### Finding a crystal of chosen effective hole mass among sheets that contain sulfur

This brief searches 10 sheets that contain sulfur for an effective hole mass of 0.50 mₑ within 0.03 mₑ. Candidates are calculated one by one with PBE+D3(BJ) in VASP 6.6.1. Earlier calculations supply the minimum direct gap for the candidates, tabulated here.

| candidate | form | minimum direct gap (eV) |
|---|---|---|
| W3TeS5 | single layer | 1.807 |
| Al6Te3Se2S | single layer | 1.540 |
| Mo2SeS3 | single layer | 1.709 |
| Hf3TeS5 | single layer | 1.381 |
| Hf4Se5S3 | 2 layers | 0.555 |
| TiPt2Se4S2 | single layer | 0.677 |
| MoS2 | single layer | 1.786 |
| PtSnSe3S | single layer | 1.230 |
| W2TeS3 | single layer | 1.626 |
| WMo2Se2S4 | 2 layers | 1.517 |

Earlier results suggest that, within sheets that contain sulfur, the effective hole mass is mostly larger where the minimum direct gap is larger. This informs the next choice. First comes TiPt2Se4S2. Its effective hole mass is 0.33 mₑ. The result falls short, so a larger minimum direct gap is tried: PtSnSe3S, at 1.230 eV, gives 0.40 mₑ. Below target. Next is Hf3TeS5, whose minimum direct gap is larger, at 1.381 eV. It returns 0.25 mₑ. Against the rule of thumb, Hf3TeS5 lands further from the target. The minimum direct gap alone does not decide the outcome, and the search goes on. As the value is below the target, W2TeS3 is chosen next for its larger minimum direct gap of 1.626 eV. It yields 0.52 mₑ. The search ends with this crystal, which meets the target after four runs.